Crystals that contain strontium: search by elastic constant C11

This page follows a search among 15 crystals that contain strontium for an elastic constant C11 of 252.52 GPa, within 8.00 GPa. Each candidate gets its own PET-OMat-S calculation in UPET 0.3.1. The following table gives the mean nearest-neighbour distance of the candidates, taken from earlier calculations.

```
candidate         structure  mean nearest-neighbour distance (Å)
SrAg2Se2              P-3m1                                2.839
Sr2GaSbO6             Fm-3m                                2.160
K5Sr2Bi3             I4/mmm                                3.641
SrHfBi2Sb4           P4/mmm                                3.272
SrCuSb         half-Heusler                                2.945
BaSrHf2Pd4Bi4           R3m                                2.814
Sr2CrAgO4            P4/mmm                                2.240
SrPbP                 P-6m2                                3.070
Sr2FeOsO6             Fm-3m                                2.139
BaSrZnAs2              P3m1                                2.916
Sr2TiCrO6            P4/mmm                                2.112
Sr2VSbO6              Fm-3m                                2.165
SrZn3Ga                I4mm                                2.750
Sr2VIrO6               I4/m                                2.068
SrSi2                P4_332                                2.691
```

For crystals that contain strontium, earlier results link a larger mean nearest-neighbour distance to a lower elastic constant C11 in most cases, and we pick candidates accordingly.

First comes Sr2TiCrO6, with a result of 262.66 GPa. We need a lower result, so we take Sr2VSbO6, with a larger mean nearest-neighbour distance of 2.165 Å. The calculation gives 212.97 GPa. Since the value is too low, we try Sr2FeOsO6, which has a smaller mean nearest-neighbour distance (2.139 Å). It gives 254.48 GPa. This crystal matches the target of 252.52 GPa, and the search ends.